Which of the crystals of space group Cmcm reaches the target band gap

The target is a band gap of 1.749 eV, within 0.100 eV, among 10 crystals of space group Cmcm. We evaluate the candidates singly with PBE0@PBE in GPAW. Before these calculations, we relax the crystal structures with rev-vdW-DF2.

Each candidate comes with a known mean atomic mass, listed below.

```
candidate	mean atomic mass (u)
InBr	97
PbSe	143
AlGaBN3	25
Pb3SO6	75
SnS	75
Pb3SeO6	80
InI	121
Pb3TeO6	85
AlInBN3	32
Ge3SO6	35
```

Earlier results for crystals of space group Cmcm show that those with a higher mean atomic mass mostly have a smaller band gap. This guides the choice of candidates.

The search starts with AlGaBN3 and yields 4.278 eV. Too high. The next candidate, InBr, has a higher mean atomic mass (97 u) and yields 2.122 eV. A linear estimate from the last two results suggests a mean atomic mass of about 109 u. Among those left, InI is nearest, at 121 u. Its result is 2.280 eV. The result for InI moves away from the target, against the rule of thumb, so the mean atomic mass is not all that counts. The search goes on. Since the value lies above the target, we choose a higher mean atomic mass and calculate PbSe (143 u), which gives 1.713 eV. This crystal meets 1.749 eV, and the search concludes.